## Selecting among crystals of four elements by band gap

This section looks for one among 9 crystals of four elements with a band gap of 5.7 eV, within 0.2 eV. Candidates are calculated one at a time with HSE06 in VASP. Before these calculations, the structures were relaxed with PBE.

For each candidate, the known mean atomic mass is listed below.

```
candidate            mean atomic mass (u)
Sr3Ti2SnO9 (P4/mmm)                  41.4
SrBIF4 (F-43m)                       43.0
Cs4Ag2BiSb (Amm2)                   134.8
CaLiAlF6 (P-31c)                     20.9
Ti2AgSbO6 (R3)                       42.1
Pb4Te2SeS (C2)                      149.4
TiSnPb2O6 (Pm)                       67.7
Cs2ScInI6 (Fm-3m)                   118.7
ScSb3Te3Se3 (Cm)                    103.0
```

For crystals of four elements, a higher mean atomic mass mostly goes with a smaller band gap. The search uses this as a guide.

TiSnPb2O6 is the first candidate. Its band gap is 3.1 eV. This falls short of the target. The next crystal, CaLiAlF6, has a lower mean atomic mass of 20.9 u. Its result is 9.9 eV. By a linear estimate, the target needs a mean atomic mass of about 49.8 u. Among the remaining crystals, SrBIF4 is closest (43.0 u). It gives 5.7 eV. That matches the target. No further crystal needs to be checked.